The aim was to find which of 10 crystals of space group Pmm2 had a maximum zone-centre phonon frequency without LO shift of 305.48 cm⁻¹, within 20.00 cm⁻¹. The maximum zone-centre phonon frequency without LO shift was calculated with PBE in VASP for one candidate at a time. For each candidate, the volume per atom obtained in earlier calculations is listed in the table that follows.

| candidate | volume per atom (Å³) |
|---|---|
| Al2CuAg | 15.4 |
| Na2TaNbO6 | 12.7 |
| BaSrTi2O6 | 12.9 |
| ScCuTeO | 18.6 |
| BaMgTi2O6 | 14.3 |
| BaCaTi2O6 | 13.2 |
| Li2TaNbO6 | 12.7 |
| BaSrHfPbO6 | 15.2 |
| KLaZr2O6 | 14.5 |
| CaMgAsCl | 24.8 |

In earlier results for crystals of space group Pmm2, crystals whose volume per atom was larger mostly had a lower maximum zone-centre phonon frequency without LO shift. Candidates were chosen with this in mind.

Starting with Li2TaNbO6, the calculation gave 847.63 cm⁻¹.

The value lay above the target, so the search moved to a larger volume per atom. For CaMgAsCl, with 24.8 Å³, the calculation gave 321.13 cm⁻¹.

This result identified the crystal that had been sought, after two runs.